### Selecting from films that contain indium by electron affinity

Among 11 films that contain indium, one with an electron affinity of 3.488 eV is sought. The tolerance is 0.060 eV. Candidates are calculated one after another with PBE in PySCF 2.15.1. Atomic positions and cells were relaxed beforehand with PBEsol. The band gap of each candidate is known from earlier calculations. The table lists these values.

```
candidate	crystal structure	film	band gap (eV)
AlInAs2(11-20)	R3m	6.2 Å	0.392
InN(110)	–	11 Å, In at the surface	0.453
AlInP2(11-20)	R3m	6.0 Å	0.595
AlIn2Sb2As(11-20)	P3m1	8.9 Å	0.909
Al3In2As5(100)	I-4m2	8.3 Å	1.034
In5As4P(11-20)	R3m	6.4 Å	0.455
In2PN(100)	Pmn2_1	7.6 Å	0.880
GaIn2N3(110)	–	11 Å, Ga at the surface	0.413
InTe(101)	I4/mcm	5.4 Å	0.570
In3As2P(11-20)	P3m1	4.3 Å	1.636
KInTe2(101)	I4/mcm	5.5 Å	1.924
```

Within films that contain indium, the electron affinity is mostly smaller where the band gap is larger. This rule from earlier results directs the search. The first candidate is InN(110). Its electron affinity comes out as 4.802 eV. This result is too high. A crystal with a larger band gap is therefore next. This is Al3In2As5(100), with a band gap of 1.034 eV. It gives 3.964 eV. This is above the target. The next crystal is In3As2P(11-20), whose band gap of 1.636 eV is larger. It gives 3.463 eV. The result matches the target of 3.488 eV within the tolerance. The search ends with this crystal.